## Screening crystals of space group P2/c by minimum direct gap

Among 9 crystals of space group P2/c, which has a minimum direct gap of 3.008 eV? We accept a deviation of 0.100 eV. The minimum direct gap comes from PBE calculations in CP2K 2026.2, one candidate at a time. Before these calculations, each structure was relaxed with PBEsol.

We already have the mean atomic mass for all candidates. The table lists it.

| candidate | mean atomic mass (u) |
|---|---|
| TaAlO4 | 45.3 |
| YNbO4 | 41.0 |
| HfGeO4 | 52.5 |
| LuTaO4 | 70.0 |
| ZrTiO4 | 33.8 |
| YScAlN3 | 33.8 |
| MgNb2O6 | 34.0 |
| ScTaO4 | 48.3 |
| ZrHfO4 | 55.6 |

A guide for crystals of space group P2/c: when the mean atomic mass is higher, the minimum direct gap is mostly larger. Earlier results show this. The first calculation, for ZrHfO4, gives a minimum direct gap of 4.253 eV. The value is too high. Next comes TaAlO4, whose mean atomic mass is lower, at 45.3 u. It gives 3.985 eV. That is too high. So we take a crystal with a lower mean atomic mass: MgNb2O6, at 34.0 u. It gives 0.749 eV. With a straight line through the last two results, we expect the target near a mean atomic mass of 41.9 u. We take YNbO4 (41.0 u) and get 3.685 eV. No crystal was found. Judging by the results and the search rule, the wanted mean atomic mass lies between 34.0 u and 41.0 u. Every untried candidate falls outside this window. The nearest value came from YNbO4, with 3.685 eV.